The task is to find which of 16 crystals of three elements has a minimum direct gap of 5.2 eV, to within 0.2 eV. We work through the candidates one by one. The calculations use mBJ in VASP 6.6.1. The relaxation of the structures was done beforehand, with r2SCAN. The table below gives the known mean atomic mass of every candidate.

| candidate | structure | mean atomic mass (u) |
|---|---|---|
| K2SnF6 | Fm-3m | 34.5 |
| CaWS4 | I4_1/a | 58.7 |
| MgZnSe2 | P-4m2 | 61.9 |
| SrHfO3 | P6_3/mmc | 62.8 |
| ScAuS2 | R-3m | 76.5 |
| ZnCdTe2 | P3m1 | 108.2 |
| Si5Ge5Sn2 | Cm | 61.7 |
| Y2Ge2O7 | Fd-3m | 39.6 |
| GeSnTe2 | C2/m | 111.6 |
| Zr3SnO8 | C2/m | 43.4 |
| SnSiO4 | I-4 | 35.1 |
| ZnHgSe2 | Pmn2_1 | 106.0 |
| ZrHf3O8 | P2/m | 62.9 |
| SnSe2O6 | Pa-3 | 41.4 |
| V2MoO8 | Cmm2 | 29.6 |
| Al3In5N8 | P1 | 47.9 |

For crystals of three elements, earlier results show that the mean atomic mass and the minimum direct gap mostly move in opposite ways. So a higher mean atomic mass points to a smaller minimum direct gap. I chose candidates with this in mind.

1. For SnSe2O6, the first candidate, we get 4.5 eV.
2. Since the result is too low, we look for a lower mean atomic mass. K2SnF6 has 34.5 u. Its result is 8.5 eV.
3. A straight line through the last two results puts the target at a mean atomic mass of about 40.2 u. Of the crystals left, Y2Ge2O7 comes closest, at 39.6 u. It gives 5.2 eV.

This result is within the tolerance, so the search is over. This is the crystal we wanted.